Target: a lattice parameter a of 4.9821 Å for YAl3O6 (R3), within 0.0200 Å, reached by adjusting the share of Al replaced by Sc. Each run is an LDA calculation in the unnamed plane-wave code. No settings other than 0, 33.3, 66.7 and 100 % are available for runs.

The search begins at 100 %, which gives 5.3765 Å. The result from the first run, made at one end of the settings, is too high. The search is thus confined to one side, and 33.3 % follows. The value obtained is 5.1418 Å. Progress was made in the right direction, but more is needed. A run at 0 % gives 4.9794 Å. This is within the tolerance of the target, and the search ends. For exactly 4.9821 Å, interpolation gives about 0.6 %.

All runs described above are listed below in the order in which they were made.

\begin{tabular}{lr}
\hline
share replaced (\%) & a (Å) \\
\hline
100 & 5.3765 \\
33.3 & 5.1418 \\
0 & 4.9794 \\
\hline
\end{tabular}